Search over biaxial strain in the (001) plane for MgNi3C (Pm-3m): the mean nearest-neighbour distance should come to 1.9835 Å within 0.0020 Å. Calculations: LDA, VASP 6.6.1. Only the settings -3, -2, -1 and 0 % are open for runs.

The first run, at 0 %, gives 2.0242 Å.
The last result is too high, and stretching a crystal usually moves its atoms apart. The next run therefore uses −2 % and gives 1.9963 Å.
From a linear estimate, the target lies at about −2.9 %. Running the nearest setting, −3 %: 1.9825 Å.
This meets the target within the tolerance, and no further runs are needed.